The question for ZrHf2TiO8 (P-4m2) is which biaxial strain in the (001) plane puts its band gap at 4.468 eV, allowing 0.010 eV either way. We find out with PBE0 calculations in Quantum ESPRESSO 7.5. All structures used here had first been relaxed with LDA. The settings available for the runs were 0, +0.8, +1.6 and +2.4 %, and no others.

Starting with +1.6 %, we get 4.403 eV.

Since the value is too low and one run leaves the direction open, we add a run at +2.4 %, giving 4.343 eV.

Drawing a straight line through the last two results, we expect the target at about +0.73 %. The nearest setting we can use is +0.8 %. It gives 4.471 eV.

That is close enough to the target of 4.468 eV, and the search stops after three runs.